Among 12 crystals that contain nitrogen, one with a band gap of 1.31 eV, within 0.10 eV, was searched for by calculating candidates one by one with vdW-DF3-opt1 in Quantum ESPRESSO. Below, the candidates are listed together with their mean nearest-neighbour distance, taken from earlier calculations.

| candidate | mean nearest-neighbour distance (Å) |
|---|---|
| H5C5N3O (P-1) | 1.16 |
| InAlN2 (Pmc2_1) | 1.96 |
| BN (Fmm2) | 1.45 |
| GaN (NiAs type) | 2.14 |
| GaN (P4_2/mnm) | 1.92 |
| BaPbNCl (Pmm2) | 2.60 |
| GaInAsN (Pmc2_1) | 2.15 |
| ZnAlNO (Pmc2_1) | 1.87 |
| Mg2PN3 (Cmc2_1) | 1.79 |
| MgZrN2 (P3m1) | 2.08 |
| Ag2AsPN4 (I-4) | 1.85 |
| AlBN2 (Pmc2_1) | 1.66 |

For crystals that contain nitrogen, earlier results indicate that the band gap is mostly smaller where the mean nearest-neighbour distance is larger. This served as a guide in the search.

The first candidate, H5C5N3O, gives a band gap of 2.05 eV. With the value above the target, we turned to BN, whose mean nearest-neighbour distance is larger at 1.45 Å, giving 3.35 eV. Moving away from the target, the result of BN shows that the mean nearest-neighbour distance is not the only relevant factor. We continued with further candidates. Next, InAlN2 was chosen for its larger mean nearest-neighbour distance of 1.96 Å, since the previous value was too high. It yields 1.33 eV. The search among crystals stopped here, with the sought crystal identified after three runs.